Among 10 crystals that contain hafnium, we looked for one with a minimum direct gap of 2.7 eV, within 0.1 eV. The minimum direct gap was calculated with PBEsol in VASP 6.6.1, candidate by candidate. We did not relax the structures here. That had been done earlier with LDA.

We already had the mean atomic mass of all candidates. Here it is.

| candidate | structure | mean atomic mass (u) |
|---|---|---|
| Ba3HfO5 | I4/mcm | 74.5 |
| BaSrHf2O6 | P4/mmm | 67.8 |
| ZrHfIn4Si2O14 | Cm | 45.9 |
| SrCaHf2O6 | I-42m | 58.1 |
| HfSi3O8 | R3m | 32.6 |
| Y4ZrHfSi2O14 | Cm | 41.2 |
| Sr2HfPbO6 | I4/m | 65.7 |
| Y2Hf2O7 | Fd-3m | 58.8 |
| Sr2HfSnO6 | I4/m | 56.8 |
| Sc4ZrHfSi2O14 | Cm | 33.2 |

The choice followed earlier results for crystals that contain hafnium. In these, the minimum direct gap was mostly smaller where the mean atomic mass was higher. First came Sr2HfSnO6. Its minimum direct gap was 4.5 eV. That was too high. So a crystal with a higher mean atomic mass came next: Ba3HfO5, with 74.5 u. It gave 2.7 eV. The crystal matched the target. We stopped here.